## Finding the pressure that sets the mean nearest-neighbour distance of ZnInCuSb2 (Pmmm)

The target is a mean nearest-neighbour distance of 2.668 Å for ZnInCuSb2 (Pmmm), with a tolerance of 0.003 Å. The pressure is varied, and each setting is calculated with r2SCAN in the unnamed code. Only the values 0, 1.5, 3 and 6 GPa can be sampled in the calculations.

At 0 GPa, the first run gives 2.734 Å. The value is too high at this point. We moved to 3 GPa, since pressure usually brings the atoms closer together. The new value is 2.698 Å. A linear estimate from the last two runs puts the target near 5.5 GPa. The closest setting is 6 GPa. It gives 2.668 Å. The target is reached at 6 GPa, where the value is 2.668 Å. This took three runs.